We search for the biaxial strain in its plane that gives SnO (single layer) a mean nearest-neighbour distance of 2.2628 Å within 0.0030 Å. The mean nearest-neighbour distance is calculated with PBEsol in SIESTA. Only the settings 0, +1.5, +3 and +6 % are available for calculation.

The search starts at 0 %, which gives 2.2542 Å. The last result was too low. The relevant physical fact is that stretching a crystal usually moves its atoms apart. Accordingly, +1.5 % was chosen next. This run gave 2.2683 Å. The settings 0 % and +1.5 % are neighbours among those available. The target of 2.2628 Å lies between their results. Neither result is within the tolerance. The closer one comes from +1.5 %, with 2.2683 Å. A straight line between the two results reaches the target at about +0.9 %.